### Matching a wanted minimum direct gap within crystals of space group P6_3/mmc

We are looking among 10 crystals of space group P6_3/mmc for one with a minimum direct gap of 5.12 eV, give or take 0.20 eV. Each candidate is calculated separately with PBE in GPAW. Before these calculations, the structures had been relaxed with PBEsol. Here is the mean atomic mass of every candidate, which we know beforehand.

\begin{tabular}{lr}
\hline
candidate & mean atomic mass (u) \\
\hline
Zn2Ga2O5 & 38.9 \\
GeO2 & 34.9 \\
InTlS2 & 95.8 \\
AlInS3 & 47.6 \\
SiO2 & 20.0 \\
YAlO3 & 32.8 \\
K3Sb & 59.8 \\
CuScO2 & 35.1 \\
C & 12.0 \\
TiO2 & 26.6 \\
\hline
\end{tabular}

We can use what is known for crystals of space group P6_3/mmc. In earlier results, those with a higher mean atomic mass mostly had a smaller minimum direct gap, so that is how we pick.

For K3Sb, the first candidate, the minimum direct gap is 0.50 eV. Too low, which points to a lower mean atomic mass. C, at 12.0 u, gives 4.98 eV. So this crystal is the one we were looking for.